The question here is at which pressure the lattice parameter a of CdPbTeSe (R3m) reaches 4.227 Å, within 0.008 Å. We answer it with PBE calculations in VASP 6.6.1. The available settings are limited to 0, 2, 4, 6 and 8 GPa.

At 0 GPa, the first calculation yields 4.364 Å.

Our current value is too high, and pressure usually shortens the lattice parameters. The search therefore moves to 4 GPa, which gives 4.266 Å.

The last two runs, joined by a straight line, put the target at roughly 5.6 GPa. At 6 GPa, the closest setting to that, the result is 4.228 Å.

This lies within the tolerance around the target of 4.227 Å, and the search stops after three runs.